## Search among films with (100) faces for a crystal with a given band gap

Among 10 films with (100) faces, a crystal with a band gap of 5.8 eV, within 0.2 eV, was sought. Candidates were calculated one after another using r2SCAN in VASP 6.6.1.

For each candidate, mean nearest-neighbour distance was available from earlier calculations and is shown here.

| candidate | crystal structure | film | mean nearest-neighbour distance (Å) |
|---|---|---|---|
| CdSb2(100) | Pna2_1 | 17.0 Å | 2.81 |
| Ga2In3P5(100) | C2 | 18.0 Å | 2.42 |
| La3SiI5(100) | P-1 | 7.8 Å | 2.97 |
| CaSO4(100) | Cmcm | 3.5 Å | 1.62 |
| CsCSN(100) | Pnma | 11.9 Å | 1.79 |
| Cs2PdI6(100) | I4/mmm | 18.5 Å | 2.98 |
| LaRhSi3(100) | I4mm | 6.4 Å | 2.53 |
| Al2B3As5(100) | C2 | 4.1 Å | 2.09 |
| Al3Cu3Ru4(100) | C2/m | 14.5 Å | 2.51 |
| TaMo2(100) | Fmmm | 6.3 Å | 2.59 |

Among films with (100) faces, a larger mean nearest-neighbour distance had mostly gone with a smaller band gap in earlier results, and the choice was guided by this.

The search began with CdSb2(100), whose band gap came out as 1.1 eV.

The result was below the target, so the next candidate had a smaller mean nearest-neighbour distance. This was CsCSN(100) (1.79 Å), which gave 4.9 eV.

Since the last result fell short of the target, CaSO4(100) was tried next, as its mean nearest-neighbour distance of 1.62 Å was smaller. It gave 5.9 eV.

With a result within the tolerance around the target of 5.8 eV, this crystal was taken as the match after three runs.